### A screen of crystals of space group P-1 by effective hole mass

The task is to find, among 10 crystals of space group P-1, one with an effective hole mass of 1.851 mₑ, to within 0.080 mₑ. Each candidate is calculated separately with r2SCAN+D3(BJ) in GPAW.

The following table collects the band gap of the candidates from earlier calculations.

| candidate | band gap (eV) |
|---|---|
| Hf2TeSeS2 | 0.61 |
| Zr3Se2S4 | 0.95 |
| Hf3Se2S4 | 1.14 |
| MnS2 | 0.36 |
| Al2Ge4O11 | 2.97 |
| PCl2 | 2.58 |
| CuSnH12N2O6 | 1.70 |
| CuGeH12N2O6 | 1.63 |
| PBr2 | 2.23 |
| CuSiH12N2O6 | 1.56 |

For crystals of space group P-1, previous results suggest a simple guide: where the band gap is larger, the effective hole mass is mostly larger as well. The candidates are picked with this in mind.

The search starts with CuGeH12N2O6, which gives 2.126 mₑ. That is too high, so the next candidate has a smaller band gap: CuSiH12N2O6, with 1.56 eV. It gives 1.893 mₑ. This is close enough to 1.851 mₑ, so this crystal is the answer to the search.